### Searching crystals that contain lead for a given formation energy

Among 10 crystals that contain lead, I searched for a formation energy of -0.4734 eV/atom within 0.0700 eV/atom, running PBEsol in the unnamed code for one candidate at a time.

The table lists the volume per atom for each candidate, from previous calculations.

```
candidate               volume per atom (Å³)
ZrHf2MoPb2 (Immm)                     21.686
ScTaPb2O6 (P2_1/c)                    13.185
ZrRu2PbO6 (P4/mmm)                    11.579
Ac2ZnPb (Heusler)                     31.668
Sn3PbSeS3 (P4/mmm)                    24.882
TiTa2RuPb4O12 (I4/mmm)                12.682
SiPb2O4 (I4/mmm)                      12.741
Pb8Te4Se3S (R-3m)                     30.419
LaNbPb2O6 (Fm-3m)                     15.755
SnPb6S7 (R-3m)                        25.407
```

Earlier results for crystals that contain lead show that those with a larger volume per atom mostly have a higher formation energy. That guides the choice here.

The calculated formation energy of ZrRu2PbO6, the first candidate, is -1.2580 eV/atom.

Too low. Moving to a larger volume per atom, I ran LaNbPb2O6 (volume per atom 15.755 Å³) and got -2.1291 eV/atom.

The result for LaNbPb2O6 moved away from the target, against the rule of thumb, so volume per atom is not the only factor. Since the value is too low, a larger volume per atom is needed. Pb8Te4Se3S, with 30.419 Å³, gives -0.4511 eV/atom.

That is close enough to -0.4734 eV/atom to be within the tolerance, so this crystal is the one sought.